**The mean nearest-neighbour distance of crystals of space group P3m1: looking for a target value**

Which of 14 crystals of space group P3m1 has a mean nearest-neighbour distance of 2.145 Å, within 0.030 Å? To find out, the mean nearest-neighbour distance was calculated for one candidate after another with PBEsol in GPAW 26.7.0. The mean atomic mass of each candidate is already known and is listed in the table below.

| candidate | mean atomic mass (u) |
|---|---|
| MgZnCdTe3 | 97.5 |
| InAuTe2 | 141.7 |
| Si4Ge3Sn2C3 | 50.3 |
| MgSnPbSe3 | 97.9 |
| TaNbAs2 | 105.9 |
| Ni3PtSiGe | 78.6 |
| Hg6TeSeS4 | 128.2 |
| ZrSi7Ge4C4 | 39.1 |
| HgPbBi2 | 206.4 |
| ZnCdSeS | 72.2 |
| Zn2Cd2SeS3 | 66.3 |
| Nb3Al2W3C4 | 77.7 |
| Si7Ge3Sn2 | 54.3 |
| La2Al3Ga3PdPt3 | 105.0 |

Previous results indicate that, for crystals of space group P3m1, those with a higher mean atomic mass tend to have a larger mean nearest-neighbour distance as well. I used this to select the candidates.

The search started with Zn2Cd2SeS3, giving a mean nearest-neighbour distance of 2.416 Å.

The value is above the target, so the next candidate has a lower mean atomic mass. This is ZrSi7Ge4C4 (39.1 u), which gives 2.077 Å.

A linear estimate based on the last two results suggests a mean atomic mass of about 44.6 u. Of the remaining crystals, Si4Ge3Sn2C3 (50.3 u) lies nearest to this, and its result is 2.137 Å.

This is within the tolerance, so this crystal is the one that was being looked for.